**Tuning the density of SnSiO4 (P312) by biaxial strain in the (0001) plane**

At which biaxial strain in the (0001) plane does the density of SnSiO4 (P312) reach 2.991 g/cm³, within 0.010 g/cm³? Calculations with PBEsol in VASP answer this. The available settings are limited to -3, -1.5, 0, +1.5 and +3 %.

Starting at -3 % gives a value of 3.133 g/cm³. It is known that stretching a crystal usually lowers its density. The value so far being too high, -1.5 % was chosen next and gave 3.048 g/cm³. By a straight line through the two latest values, the target lies at about -0.5 %. At 0 %, the nearest setting, the result is 2.986 g/cm³. The target of 2.991 g/cm³ is met within the tolerance, and the search is complete.

Below, each run appears in the order in which it was made.

| strain (%) | density (g/cm³) |
|---|---|
| -3 | 3.133 |
| -1.5 | 3.048 |
| 0 | 2.986 |